Calculations with PBEsol in VASP 6.6.1 were run on one candidate at a time to find which of 10 crystals that contain osmium had a mean nearest-neighbour distance of 2.50 Å, within 0.04 Å.

Values of mean atomic mass, available in advance for all candidates, are listed here.

| candidate | structure | mean atomic mass (u) |
|---|---|---|
| LuYAgOs | F-43m | 140 |
| Os2As2O7 | Fd-3m | 58 |
| LaOs2Si2 | I4/mmm | 115 |
| Al4Ni3Os | Im-3m | 59 |
| CrOsO6 | P4/mbm | 42 |
| MnOsSn | P6_3/mmc | 121 |
| LuYAuOs | F-43m | 163 |
| OsSi | NiAs type | 109 |
| Ru3OsP8 | C2/m | 62 |
| Ru3OsSi4 | Im-3m | 76 |

For crystals that contain osmium, earlier results indicated that mean nearest-neighbour distance mostly rose with mean atomic mass, with a higher mean atomic mass giving a larger mean nearest-neighbour distance. Candidates were chosen accordingly.

The search began with LuYAgOs, whose mean nearest-neighbour distance came out as 2.96 Å. To bring the value down toward the target, Ru3OsSi4 was taken next for its lower mean atomic mass of 76 u. The result was 2.53 Å. The tolerance was met with this crystal, and the search ended.